# AlH3 (R-3c): biaxial strain in the (0001) plane required for a given minimum direct gap

For AlH3 (R-3c), the biaxial strain in the (0001) plane giving a minimum direct gap of 3.17 eV, to within 0.01 eV, was sought through a series of calculations with HSEsol in VASP 6.6.1. The crystal structures had been relaxed beforehand with PBE. At no setting other than -2.4, -1.6, -0.8 and 0 % was a run possible.

At −0.8 %, the starting point, the result was 3.25 eV. Because the value was too high and the direction of change was not yet known, 0 % was tried next, with a result of 3.18 eV. This was within the tolerance, and the search ended.